We seek, among 13 crystals that contain sulfur, a crystal whose effective electron mass is 0.15 mₑ to within 0.02 mₑ. Each candidate is calculated in turn using r2SCAN in VASP 6.6.1. Before the calculations, each structure was relaxed using PBE. The table lists the band gap of every candidate, taken from earlier calculations.

| candidate | band gap (eV) |
|---|---|
| BiSbS3 (C2) | 1.5 |
| AuSbS2 (C2/c) | 1.6 |
| HgSO4 (F-43m) | 2.0 |
| Mg5Se3S2 (I-4m2) | 3.3 |
| Sr2SO (R-3m) | 2.9 |
| Sn2Pb3SeS4 (Cm) | 0.3 |
| MgZn3CdS5 (R3m) | 2.1 |
| Ca4Zr4S7O5 (P1) | 2.4 |
| Mg3ZnSe2S2 (I4/mmm) | 0.6 |
| GaAgSeS (Pc) | 0.8 |
| AgAu3S2 (C2/m) | 0.5 |
| CsLuS2O8 (C2/m) | 6.2 |
| SnPbTeS (R3m) | 0.4 |

For crystals that contain sulfur, earlier results indicate that the effective electron mass is mostly larger where the band gap is larger. The choice of candidates follows this trend.

For Ca4Zr4S7O5, the first candidate, the calculation gives 2.09 mₑ.

This result is too high. A crystal with a smaller band gap is tried next. That is SnPbTeS, with a band gap of 0.4 eV. It gives 0.14 mₑ.

This crystal is the one sought, and the search ends.